Among 9 crystals of space group Cm, the aim is to find one whose maximum zone-centre phonon frequency without LO shift is 473.68 cm⁻¹, within 30.00 cm⁻¹. Each candidate is calculated in turn with PBEsol using the unnamed code.

Already available for all candidates is the mean atomic mass, listed here:

| candidate | mean atomic mass (u) |
|---|---|
| AlIn4Sb2P3 | 82 |
| TaNbAl2O8 | 38 |
| MgZnO2 | 30 |
| Li2GeSe3 | 54 |
| GaIn2As2P | 80 |
| In3Sn | 116 |
| CaMg2ZnCd2Se6 | 71 |
| ScGa2B3N6 | 25 |
| Al2InAsP2 | 51 |

For crystals of space group Cm, earlier results suggest that the maximum zone-centre phonon frequency without LO shift is mostly lower where the mean atomic mass is higher. The choice of candidates follows this trend.

First, CaMg2ZnCd2Se6 is calculated. Its maximum zone-centre phonon frequency without LO shift is 295.72 cm⁻¹.

The value falls short of the target. Next is Li2GeSe3, which has a lower mean atomic mass (54 u), and it gives 467.31 cm⁻¹.

That matches the target of 473.68 cm⁻¹, and the search stops with this crystal.